**Searching crystals of space group Pm for a chosen lattice parameter b**

Question: which of 8 crystals of space group Pm has a lattice parameter b of 2.97 Å, within 0.02 Å? We calculate the lattice parameter b one candidate at a time, using MS2 in GPAW 26.7.0.

The mean atomic mass is already known for every candidate. It is listed below.

| candidate | mean atomic mass (u) |
|---|---|
| ZrNb2PdSi4 | 62 |
| Ni3RuSi2Ge2 | 60 |
| Cd5HgS6 | 80 |
| Ni3PtSi4 | 60 |
| Si5Ge3C4 | 34 |
| CoNi3Si2Ge2 | 55 |
| TaNb2PdSi4 | 73 |
| Ni2Ir2Si3Ge | 82 |

The choice is guided by earlier results for crystals of space group Pm. They show that a higher mean atomic mass mostly comes with a larger lattice parameter b. The first candidate is CoNi3Si2Ge2. Its lattice parameter b comes out as 3.35 Å. Too high. We move to a lower mean atomic mass and try Si5Ge3C4 (34 u). The result is 2.97 Å. This crystal matches the target within the tolerance. The search is done.